### Searching among crystals that contain magnesium for a chosen transverse speed of sound

This section searches 10 crystals that contain magnesium for one with a transverse speed of sound of 1.828 km/s, to within 0.100 km/s. Candidates are calculated one at a time with MACE-MPA-0 in MACE 0.3.16.

For all candidates the mean atomic mass is available in advance, as shown below.

\begin{tabular}{lrr}
\hline
candidate & structure & mean atomic mass (u) \\
\hline
SrCaMg2O8 & P-1 & 25.36 \\
MgHfO3 & R3c & 50.16 \\
MgBe4Au3 & R3 & 81.41 \\
Mg6CdTe5Se2 & R3m & 75.30 \\
Mg2Zn5CdO8 & P1 & 38.49 \\
Mg2ZrSiO6 & R3 & 26.39 \\
MgCo3C & Pm-3m & 42.62 \\
Li2MgHg & P4/mmm & 59.69 \\
Mg4ZrSiO8 & C2/m & 24.61 \\
Mg2ZnCdSe4 & R-3m & 67.79 \\
\hline
\end{tabular}

Among crystals that contain magnesium, earlier results show that those with a higher mean atomic mass mostly have a lower transverse speed of sound. This trend guided the choice of candidates. The search begins with MgHfO3, for which the calculation gives 3.541 km/s. With the result too high, MgBe4Au3 is chosen next for its higher mean atomic mass of 81.41 u. It gives 1.634 km/s. A straight line through the last two results puts the target at a mean atomic mass of about 78.23 u. Of the remaining candidates, Mg6CdTe5Se2 comes nearest, with 75.30 u, and it gives 1.870 km/s. Since this lies within the tolerance, the crystal in question is the one sought, and the search stops after three runs.